The target was a band gap of 1.75 eV, within 0.10 eV, among 11 crystals that contain selenium. Each candidate was calculated separately with HSE06 in the unnamed plane-wave code. The geometries used here came from an earlier relaxation with PBE.

The table below gave the known mean atomic mass of each candidate.

| candidate | structure | mean atomic mass (u) |
|---|---|---|
| Hg3SeS2 | P3m1 | 124.1 |
| Cd7HgSe2S6 | Cm | 83.6 |
| MgMnSe2 | R3m | 59.3 |
| Hg2TeSe | P3m1 | 151.9 |
| MnSe | NiAs type | 67.0 |
| Pb2SeS | R-3m | 131.4 |
| MgZnSeS | P3m1 | 50.2 |
| MnSe | R-3m | 67.0 |
| Hf4TeSe2S5 | Cm | 96.7 |
| Cd6SnSe7 | I4/mmm | 96.1 |
| LiYTeSe | P3m1 | 75.6 |

Since earlier results for crystals that contain selenium had mostly paired a higher mean atomic mass with a smaller band gap, this relation was used to pick the next candidate.

1. The first candidate, Hf4TeSe2S5, gave a band gap of 0.76 eV.
2. This was too low, so a crystal with a lower mean atomic mass came next: MnSe (NiAs type), with 67.0 u. It gave 1.81 eV.

This crystal was the one sought, and no further candidates were examined.